Target: electron affinity of 4.37 eV (tolerance 0.07 eV). Candidates: 13 films that contain aluminium. Method: PBE+D4, CP2K 2026.2, one candidate per run. Input structures: relaxed with PBE. Earlier calculations give the following band gap for each candidate.

| candidate | crystal structure | film | band gap (eV) |
|---|---|---|---|
| AlGaPN(11-20) | R3m | 7.0 Å | 0.68 |
| LuAlO3(11-20) | R3c | 7.9 Å | 3.58 |
| AlGaO3(001) | C2/m | 11.2 Å | 1.30 |
| AlAs(110) | zinc blende | 16.2 Å | 1.04 |
| Al4GaP5(11-20) | R3m | 3.9 Å | 2.27 |
| AlGa3SbAs3(11-20) | P3m1 | 8.3 Å | 1.16 |
| Al8BiSbAs4P2(11-20) | – | 8 Å, Bi at the surface | 0.93 |
| Al9SbAs2N6(100) | – | 10 Å, Sb at the surface | 1.32 |
| Al4InAs2P3(010) | Cm | 6.0 Å | 0.46 |
| Al2O3(10-11) | R-3c | 6.0 Å | 4.77 |
| Al5As3P2(11-20) | R3m | 8.0 Å | 1.27 |
| AlGa4P5(100) | Imm2 | 5.8 Å | 0.55 |
| Al4SbAsP2(010) | Cm | 10.1 Å | 0.71 |

For films that contain aluminium, earlier results indicate that the electron affinity is mostly smaller where the band gap is larger. Candidates are selected accordingly. First calculated: LuAlO3(11-20), with an electron affinity of 2.54 eV. Below target. A candidate with a smaller band gap is taken: Al4SbAsP2(010), band gap = 0.71 eV, giving 4.61 eV. A straight line through the last two results puts the target at a band gap of about 1.04 eV. Of the candidates left, AlAs(110) comes nearest, at 1.04 eV, and it gives 4.35 eV. Search complete: this crystal meets 4.37 eV.